At which biaxial strain in the (0001) plane does the density of CrFeNi2P2 (P-62m) reach 6.93 g/cm³, within 0.02 g/cm³? Calculations with PET-OMat-S in UPET answer this. The data set covers -3, -1.5, 0, +1.5 and +3 % and no other settings.

Run 1 is at 0 %. The result is 7.07 g/cm³. The current value is too high. The next setting is +1.5 %, because stretching a crystal usually lowers its density. The result is 6.97 g/cm³. The last step helped, but not enough. Next is +3 %. It gives 6.87 g/cm³. The results for +1.5 % and +3 % lie on either side of 6.93 g/cm³. No setting lies between them. Neither result is within the tolerance. The best one is +1.5 %, which gives 6.97 g/cm³. A straight line gives about +2.1 % for the target.

The following table gives every run in order.

| strain (%) | density (g/cm³) |
|---|---|
| 0 | 7.07 |
| 1.5 | 6.97 |
| 3 | 6.87 |